Biaxial strain in the (0001) plane as a control parameter for the mean nearest-neighbour distance of Al6CoPt3 (P3m1)

At which biaxial strain in the (0001) plane does the mean nearest-neighbour distance of Al6CoPt3 (P3m1) reach 2.5572 Å, within 0.0003 Å? This section answers the question with EAM calculations in LAMMPS. Calculations are available only at 0, +0.8, +1.6 and +2.4 %.

Beginning at 0 %, the calculation returns 2.5464 Å. It is known that stretching a crystal usually moves its atoms apart. Given a result that is too low, the search continued with +0.8 %, which gave 2.5521 Å.

A linear estimate from the last two runs places the target near +1.52 %. The closest setting that can be used is +1.6 %, and it yields 2.5565 Å. The last step went in the right direction but not far enough, so the next run is made further on, at +2.4 %. It gives 2.5572 Å. The result is close enough to 2.5572 Å to lie within the tolerance, so the search stops here.

The following table summarises every run discussed above, listed in the order of execution.

| strain (%) | mean nearest-neighbour distance (Å) |
|---|---|
| 0 | 2.5464 |
| 0.8 | 2.5521 |
| 1.6 | 2.5565 |
| 2.4 | 2.5572 |